Matching a wanted longitudinal speed of sound within crystals of space group Pmn2_1

The aim is to find, among 14 crystals of space group Pmn2_1, a crystal with a longitudinal speed of sound of 6.7 km/s, accepted within 0.1 km/s. Each candidate is calculated separately with PET-OMat-S, using UPET. For each candidate, the volume per atom is already known from previous calculations and is listed below.

```
candidate  volume per atom (Å³)
In6FeOs                   22.37
HfGeO4                    11.22
Ga2AsP                    22.29
GaNi2Sb                   15.41
BaCaH4                    15.39
Pd2SiGe                   15.84
AlInAs2                   26.33
MnFeB2                     8.19
RuAsP                     15.91
CuAgAs2S2                 21.75
Cr2AsP                    13.35
TiIrGe2                   16.44
NiRu5                     13.36
TiCoGe2                   14.46
```

For crystals of space group Pmn2_1, earlier results indicate that the longitudinal speed of sound is mostly lower where the volume per atom is larger. The search uses this to decide which candidate to try.

The search begins with TiIrGe2, which gives 4.5 km/s. To bring the value up, the next candidate should have a smaller volume per atom. The choice is MnFeB2, at 8.19 Å³, which gives 8.2 km/s. From the last two points, a straight line predicts a volume per atom of roughly 11.53 Å³. The nearest remaining crystal is HfGeO4, with 11.22 Å³. It yields 6.8 km/s. The search is complete after three runs, because this crystal matches the target within the tolerance.